**Target shortest interatomic distance: candidates among crystals of two elements**

Using the unnamed code with PBEsol, we calculate the shortest interatomic distance of 10 crystals of two elements one by one until one comes to 2.167 Å, within 0.040 Å.

The following table gives the known mean atomic mass for all candidates.

```
candidate,mean atomic mass (u)
Rb3As (P6/mmm),82.8
ZnTe (zinc blende),96.5
Ta2O5 (Pmmn),63.1
MnO2 (Fd-3m),29.0
Cu3Pt (Cu3Au type),96.4
EuO (rock salt),84.0
YAs (rock salt),81.9
SiO2 (Pbcn),20.0
V3Si (Pm-3n),45.2
Ag2O (Pn-3m),77.2
```

Among crystals of two elements, a higher mean atomic mass has mostly gone with a larger shortest interatomic distance in earlier results, and the search uses this as a guide.

We begin with SiO2, which gives 1.769 Å.

This is too low, so the next candidate has a higher mean atomic mass: V3Si, with 45.2 u. It gives 2.325 Å.

A linear estimate from the last two results gives a mean atomic mass of about 38.0 u. The closest remaining candidate is MnO2, at 29.0 u, which yields 1.897 Å.

The search ends without a match. From the results so far and the rule that guided the search, the wanted crystal should have a mean atomic mass between 29.0 u and 45.2 u, but none of the untried candidates lies in that range. The closest result was that of V3Si, at 2.325 Å.